The band gap of SrSe (rock salt) as a function of strain along [110] under uniaxial stress

The question addressed here is at which strain along [110] under uniaxial stress the band gap of SrSe (rock salt) equals 3.716 eV to within 0.008 eV. Calculations with PBE0@PBE in GPAW 26.7.0 are used to answer it. Geometries were taken from a prior relaxation with PBEsol. The available runs are restricted to the settings -2.4, -1.6, -0.8 and 0 %.

The first run, at 0 %, gives 3.773 eV.

Because the initial run was made at the extreme setting and its value was too high, the search could continue in one direction only. At −0.8 % the value is 3.735 eV.

The last step moved in the right direction but not far enough. The next run, at −2.4 %, goes further and gives 3.652 eV.

The results at −2.4 % and −0.8 % enclose the target. A run at the intermediate setting −1.6 % gives 3.694 eV.

The results for −1.6 % and −0.8 % enclose the target of 3.716 eV, but both miss it by more than the tolerance, and no other setting lies between them. The best available result is 3.735 eV, for −0.8 %. A linear estimate puts the target at about −1.17 %.